Here we look for a crystal with a lattice parameter a of 5.025 Å, within 0.090 Å, among 11 crystals of space group P1. One candidate at a time is calculated with PBE+D3(BJ) using CP2K.

To guide the choice, the table below gives the known mean atomic mass for every candidate.

```
candidate,mean atomic mass (u)
AlGaIn2P4,56.3
In5AsP3N,75.6
K4ZnCd3O6,46.8
Zn4SiGeSn2N8,44.5
K4Zn3CdO6,40.1
Si2GeSnO8,31.3
SiO2,20.0
AlGaIn8As4P6,75.0
CdAg2GeSe4,89.6
MgZn3Si4N8,27.8
GeSnSe3S,76.7
```

Here a trend helps: among crystals of space group P1, a higher mean atomic mass mostly goes with a larger lattice parameter a, according to earlier results. This guides which candidate to try next.

As a first try, In5AsP3N gives 7.037 Å. The value lies above the target. A crystal with a lower mean atomic mass is therefore next: Si2GeSnO8, whose mean atomic mass is 31.3 u. It gives 5.083 Å. That value is close enough to the target of 5.025 Å, and this crystal is the one the search was after. It took two runs.